The goal is an elastic constant C33 of 54.11 GPa, within 9.00 GPa, and the candidates are 15 crystals that contain gallium. Calculations with MACE-MPA-0 in MACE are done for one candidate at a time.

From earlier calculations, the mean nearest-neighbour distance is already known for each candidate. The values are as follows.

| candidate | structure | mean nearest-neighbour distance (Å) |
|---|---|---|
| Al4GaSb5 | R3m | 2.686 |
| Zr2GaBiTe2 | P-4m2 | 2.963 |
| Cr3Ga2Fe3C2 | P-4m2 | 2.059 |
| GaInBiP | P3m1 | 2.634 |
| GaBSbP | P3m1 | 2.181 |
| Ba6GaN5 | P6_3/mcm | 2.499 |
| LaGa5Co | P4/mmm | 2.676 |
| ScGa2BiO6 | R3 | 2.020 |
| TiGaP | P-62m | 2.559 |
| Al2Ga2PN3 | P3m1 | 1.994 |
| Li3NbGa3O8 | R-3m | 2.080 |
| GaCuSO | P3m1 | 2.140 |
| Al4GaSb2As3 | I-4m2 | 2.538 |
| AlGaO3 | R32 | 1.911 |
| AlGa2Bi3 | I-4m2 | 2.769 |

Earlier results for crystals that contain gallium show that those with a larger mean nearest-neighbour distance mostly have a lower elastic constant C33. This guides the choice of candidates. Starting with Cr3Ga2Fe3C2, the calculated elastic constant C33 is 306.44 GPa. Since the value is too high, the next choice is AlGa2Bi3, with a larger mean nearest-neighbour distance of 2.769 Å. The result is 59.17 GPa. That value is close enough to 54.11 GPa, so this crystal is the one sought, found after two runs.